### Tuning the volume per atom of TbNi4Si (Cmmm) by biaxial strain in the (001) plane

The aim is to find the biaxial strain in the (001) plane that brings the volume per atom of TbNi4Si (Cmmm) to 13.762 Å³, within 0.020 Å³. Each run is a PBE calculation in VASP. For reference, the available settings are -1, -0.5, 0, +0.5 and +1 %, and no others.

Starting at 0 %, the calculation gives 13.688 Å³. The value so far is too low. Since stretching a crystal usually gives it more volume, the next run moves to +0.5 %, which gives 13.775 Å³. The result meets the target within the tolerance, which ends the search after two runs. An interpolation between the runs places an exact value of 13.762 Å³ at roughly +0.425 %.